Calculations with PBEsol in VASP were used to determine at which strain along [001] under uniaxial stress the mean nearest-neighbour distance of Sr2NiWO6 (I4/m) comes to 2.0659 Å, within 0.0002 Å. Runs are available at -2, -1, 0, +1 and +2 % and at no other settings, which means the setting in question can only be one of these.

The search begins at 0 %, where the result is 2.0652 Å. It is known that stretching a crystal usually moves its atoms apart. With the current value too low, this pointed the search toward +1 %, and the run there gave 2.0658 Å. Since the value is within the tolerance, the search ends at this run, having used two runs in total.